Calculations with PBE in GPAW are made, candidate by candidate, to find which of 9 crystals that contain calcium reaches a band gap of 1.90 eV within 0.10 eV.

For each candidate, the volume per atom has been obtained in earlier calculations. The values are as follows.

| candidate | volume per atom (Å³) |
|---|---|
| CaBe2Ge2 (P4/nmm) | 16.1 |
| BaCaZr2O6 (Fm-3m) | 14.6 |
| CaMn2O4 (C2/c) | 11.8 |
| CaLiAlF6 (P312) | 12.2 |
| Ca2Ta2O7 (Fd-3m) | 13.3 |
| SrCaFe2Bi4 (P4mm) | 27.6 |
| CaLa2Ti (P-3m1) | 32.5 |
| Ca3MgS4 (Pm-3m) | 22.2 |
| CaPb (P4/mmm) | 30.3 |

For crystals that contain calcium, earlier results indicate that the band gap is mostly smaller where the volume per atom is larger. Candidates are chosen accordingly.

The first candidate is SrCaFe2Bi4, with a calculated band gap of 0.00 eV. With the result too low, Ca3MgS4 is calculated next, as its volume per atom of 22.2 Å³ is smaller. The value obtained is 1.91 eV. The crystal sought is thereby found, and no further candidates are examined.